We search 12 crystals that contain ruthenium for a Young's modulus of 172.89 GPa, within 3.00 GPa. Each candidate needs its own calculation. These use SevenNet-0 in SevenNet 0.13.0. For each candidate, the volume per atom is already known from previous calculations. The table collects them.

\begin{tabular}{lrr}
\hline
candidate & structure & volume per atom (Å³) \\
\hline
AgPt2Ru & P3m1 & 15.73 \\
NiPtRu2Si4 & Pm & 13.78 \\
Ni2PtRu3 & Cmmm & 13.25 \\
TiIr2RuO8 & Cmm2 & 10.93 \\
CoRuSi2 & P2\_1 & 12.06 \\
Al2PdRu & P4/mmm & 13.97 \\
Ti2IrRuO8 & Cmm2 & 10.96 \\
Ba2LiRuO6 & Fm-3m & 13.57 \\
TiIrRu2O8 & Pmmm & 10.88 \\
NiRuSi2 & Pmn2\_1 & 13.05 \\
Co2Rh3Ru7 & P-62m & 13.63 \\
Ta2IrRuO8 & Cmmm & 11.48 \\
\hline
\end{tabular}

The choice is guided by earlier results for crystals that contain ruthenium. In those, the volume per atom and the Young's modulus mostly move in opposite directions. A larger volume per atom therefore points to a lower Young's modulus.

1. We begin with AgPt2Ru, which gives 103.83 GPa.
2. The result is below the target. The next candidate should have a smaller volume per atom. We take CoRuSi2, whose volume per atom is 12.06 Å³. It gives 149.90 GPa.
3. The last result is too low. We therefore try TiIr2RuO8, whose volume per atom of 10.93 Å³ is smaller. This gives 179.25 GPa.
4. A linear estimate from the last two results points to a volume per atom near 11.17 Å³. The closest remaining candidate is Ti2IrRuO8 (10.96 Å³). The result is 177.62 GPa.
5. The last result is too high. We therefore try Ta2IrRuO8, whose volume per atom of 11.48 Å³ is larger. This gives 174.61 GPa.

The tolerance is met. We have found the crystal we were looking for.